Our task is to find a crystal. It should have a change in volume per atom of 0.89 %, within 0.10 %. The candidates are 12 gallium-doped crystals, and we calculate them one by one with MACE-MPA-0+D3(BJ) in MACE. For each candidate, the distance to the site's neighbours has been calculated before. These values are collected below.

| candidate | crystal structure | defect | mean distance to neighbours (Å) |
|---|---|---|---|
| TiZnO3 | R3c | Ga-doped, cell of 40 atoms | 2.023 |
| Mg2ZnO3 | P-3m1 | Ga-doped, cell of 24 atoms | 2.158 |
| Zn6SeS5 | P3m1 | Ga-doped, cell of 36 atoms | 2.313 |
| MoSe2 | P6_3/mmc | Ga-doped, cell of 24 atoms | 2.560 |
| Ba2ZrSnO6 | P4/mmm | Ga-doped, cell of 40 atoms | 2.065 |
| LiC | Immm | Ga-doped, cell of 32 atoms | 1.845 |
| SiGe | R-3m | Ga-doped, cell of 28 atoms | 2.409 |
| ZrSnSe2S2 | P3m1 | Ga-doped, cell of 24 atoms | 2.513 |
| SiO2 | P4_2/mnm | Ga-doped, cell of 24 atoms | 1.924 |
| Mg2Zn2SiGeS8 | C2/m | Ga-doped, cell of 56 atoms | 2.464 |
| Al2O3 | R-3c | Ga-doped, cell of 40 atoms | 1.986 |
| Hg5Te2Se2S | Cm | Ga-doped, cell of 30 atoms | 2.531 |

Earlier results for gallium-doped crystals show a trend. Those with a larger distance to the site's neighbours mostly have a smaller change in volume per atom. We use this to guide our choice.

The first candidate is Ga-doped Mg2Zn2SiGeS8. Its change in volume per atom comes out as 0.02 %. This falls short of the target. Next we look for a smaller distance to the site's neighbours. We take Ga-doped SiGe, whose distance to the site's neighbours is 2.409 Å. It yields 0.52 %. A straight line through the last two results puts the target at a distance to the site's neighbours of about 2.368 Å. Of the remaining candidates, Ga-doped Zn6SeS5 comes nearest (2.313 Å), and it gives −0.16 %. The result for Ga-doped Zn6SeS5 moved away from the target. This goes against the rule of thumb. So the distance to the site's neighbours is not all that counts. We continue the search. To bring the value up, Ga-doped Mg2ZnO3 is next, as its distance to the site's neighbours is smaller (2.158 Å). The result is 0.94 %. This crystal fits. The search is over.